**Finding the thickness of a film with (110) faces that gives MoSiGe (I4mm) a chosen density of states near the Fermi level**

The question is which thickness of a film with (110) faces gives MoSiGe (I4mm) a density of states near the Fermi level of 0.584 states/eV per atom, with a tolerance of 0.002 states/eV per atom. Runs with PBE in GPAW 26.7.0 settle it. Our calculations admit no settings other than 4.6, 6.9, 9.3 and 11.6 Å.

At 4.6 Å, the starting point, the calculation yields 0.746 states/eV per atom. An extreme setting starts the search, and its result exceeds the target. This leaves candidates on one side only. Among them, 9.3 Å comes next and gives 0.583 states/eV per atom. This lies within the tolerance, and the search ends after two runs.